You wanted to know at which biaxial strain in the (100) plane BiO2 (C2/c) has a band gap of 1.254 eV, to within 0.010 eV. I ran PBEsol in VASP 6.6.1 at several settings to find out. Runs are possible at -3, -1.5, 0, +1.5 and +3 % and at no setting in between.

The run at -1.5 % came first, with 1.180 eV. It came out too low. To find out which way to go, I ran 0 % as well and got 1.117 eV. Drawing a straight line through the last two results puts the target near -3.3 %, so I went to the closest setting, -3 %, and got 1.250 eV. Since that falls inside the tolerance, no further runs were needed. In total it took three runs.